Question: which biaxial strain in the (001) plane gives HfTiSi2O8 (Pm) a volume per atom of 9.52 Å³, to within 0.02 Å³? Runs with VASP at the PBE level settle it. No setting other than -3, -2, -1 and 0 % can be run.

Starting at 0 %, we obtain 9.82 Å³. So far the result is too high, and stretching a crystal usually gives it more volume. The search therefore moves to -2 %, with 9.63 Å³. A linear estimate from the last two runs puts the target at about -3.2 %, so we run the closest setting, -3 %, and get 9.52 Å³. The target, 9.52 Å³, is met within tolerance, and the search ends.